## Minimum direct gap among crystals that contain oxygen

To find which of 14 crystals that contain oxygen came to a minimum direct gap of 0.87 eV, within 0.10 eV, candidates were calculated singly in the unnamed code with PBEsol.

The following table lists the formation energy of every candidate, as obtained in earlier calculations.

```
candidate            structure  formation energy (eV/atom)
Ba2AgSbO6                 I4/m                      -1.781
CaMg2ZnCd2O6                Cm                      -1.921
BaCaTi2O6                 P4mm                      -3.204
ZrGeO4                   P-4m2                      -2.377
Lu4Y2O9                     R3                      -3.563
Lu2Sn2O7                  C2/m                      -2.473
LaIn2SbO6                  R32                      -1.866
SrCaPt3O8                  R3m                      -1.425
HfPbO3        cubic perovskite                      -2.533
Ba4Zr3HfO12             P4/mmm                      -3.392
Si3GeO8                   C2/m                      -2.509
NbBiO4                    P2/c                      -2.178
GaIn2Cu3O6                C2/m                      -1.216
TaIrO4                  P2_1/c                      -1.787
```

The choice of candidates followed earlier results for crystals that contain oxygen, in which a higher formation energy mostly came with a smaller minimum direct gap.

1. The search began with Ba4Zr3HfO12, which gave 3.37 eV.
2. A candidate with a higher formation energy was needed because the result was too high. LaIn2SbO6, with -1.866 eV/atom, gave 1.40 eV.
3. A straight line through the last two results put the target at a formation energy of about -1.455 eV/atom. Of the remaining candidates, SrCaPt3O8 came nearest, at -1.425 eV/atom, and it gave 0.94 eV.

With this result the crystal sought was found, and no further candidates were calculated.